Among 10 crystals that contain calcium, one with a band gap of 5.4 eV is sought, within 0.1 eV. The candidates are calculated one by one with LDA in GPAW.

For reference, the table gives the formation energy of all candidates. The numbers are from earlier calculations.

| candidate | structure | formation energy (eV/atom) |
|---|---|---|
| Ca2ScTaO6 | Fm-3m | -3.44 |
| CaHfO2F2 | R3m | -3.85 |
| CaGe | Cmcm | -0.75 |
| CaCu2Ge2 | I4/mmm | -0.44 |
| BaCaZr2O6 | Amm2 | -3.61 |
| CaZn3S4 | P3m1 | -1.11 |
| CaC2 | I4/mmm | 0.10 |
| SrCaPb2O6 | P4/mmm | -1.86 |
| Ca2AsBr | R-3m | -1.72 |
| BaCaZr2O6 | P4/mmm | -3.59 |

Candidates are chosen with one trend in mind. In earlier results for crystals that contain calcium, those with a higher formation energy mostly show a smaller band gap.

For BaCaZr2O6 (Amm2), the first candidate, the band gap is 3.3 eV. The value is too low. The next crystal, CaHfO2F2, has a lower formation energy of -3.85 eV/atom. The result is 5.4 eV. This crystal reaches 5.4 eV within the tolerance. The search stops here.